Question: at which pressure does the density of Si5Ge (Pmma) reach 2.944 g/cm³, within 0.006 g/cm³? Answered by calculations with r2SCAN in GPAW. Available settings for the runs: 0, 1.5, 3 and 4.5 GPa. No other values can be run.

Run 1, at 0 GPa, gives 2.859 g/cm³. So far the value is too low. The next run uses 3 GPa, chosen because pressure raises the density. It gives 2.947 g/cm³. That meets the target 2.944 g/cm³ within tolerance. Search stopped after two runs. By interpolation between the runs, the exact value 2.944 g/cm³ corresponds to about 2.90 GPa.